Calculations with HSE06 in VASP are made, candidate by candidate, to find which of 14 crystals of three elements reaches a minimum direct gap of 5.357 eV within 0.200 eV. Structural relaxation had been carried out separately, with PBEsol, prior to these calculations.

Known values of mean atomic mass for all candidates are given in the following table.

```
candidate,structure,mean atomic mass (u)
GaInN2,P-4m2,53
Ti3SiO8,P2/m,25
ZnSO4,I-4,27
RbSnI3,cubic perovskite,117
SrSb2O6,P-31m,47
Mg4CdS5,I-4m2,37
SrTiO3,P6_3/mmc,37
Ca2MgO3,Immm,25
Pb5TeSe4,C2/m,148
BaMg2Sb2,P-3m1,86
LiNbS3,Amm2,39
NaNO3,R-3c,17
InHO2,Pmn2_1,37
V2CdO6,C2/m,34
```

Among crystals of three elements, a higher mean atomic mass has mostly gone with a smaller minimum direct gap in earlier results. The choice of candidate is guided by this.

1. Calculation of the first candidate, BaMg2Sb2, yields 2.197 eV.
2. With the result too low, Ti3SiO8 is calculated next, as its mean atomic mass of 25 u is lower. The value obtained is 3.090 eV.
3. As the last value lies below the target, NaNO3, with a lower mean atomic mass of 17 u, follows. It yields 5.365 eV.

This is the crystal that was looked for. The search is concluded after three runs.